For 10 films with (111) faces, the question is which one has a surface energy of 0.41 J/m², give or take 0.09 J/m². The surface energy of each candidate is calculated in turn with PBEsol in the unnamed plane-wave code. The table below lists the mean nearest-neighbour distance of each candidate, taken from earlier calculations.

| candidate | crystal structure | film | mean nearest-neighbour distance (Å) |
|---|---|---|---|
| Al2Au(111) | antifluorite | 6.9 Å | 2.570 |
| Co(111) | Fd-3m | 5.6 Å | 2.319 |
| AuSn2(111) | fluorite | 3.9 Å | 2.865 |
| TiCo3(111) | Cu3Au type | 4.1 Å | 2.398 |
| CoPt3(111) | Cu3Au type | 6.6 Å | 2.660 |
| MnBe3(111) | Cu3Au type | 5.6 Å | 2.195 |
| TmMg3(111) | Cu3Au type | 5.4 Å | 3.209 |
| Mg2Sc6O(111) | Fm-3m | 15.6 Å | 2.411 |
| Ga2Au(111) | antifluorite | 14.1 Å | 2.619 |
| In8Ag3Au(111) | Pm-3m | 7.6 Å | 2.806 |

Guided by earlier results for films with (111) faces, the search assumes that a larger mean nearest-neighbour distance mostly means a lower surface energy. The first candidate is Al2Au(111), and its surface energy comes out as 1.19 J/m². Since the value is above the target, a candidate with a larger mean nearest-neighbour distance is chosen: In8Ag3Au(111), at 2.806 Å. Its result is 0.62 J/m². A linear estimate from the last two results gives a mean nearest-neighbour distance of about 2.893 Å. With 2.865 Å, AuSn2(111) is the closest of the remaining crystals, and it yields 0.45 J/m². The search ends here, since this crystal meets the target of 0.41 J/m².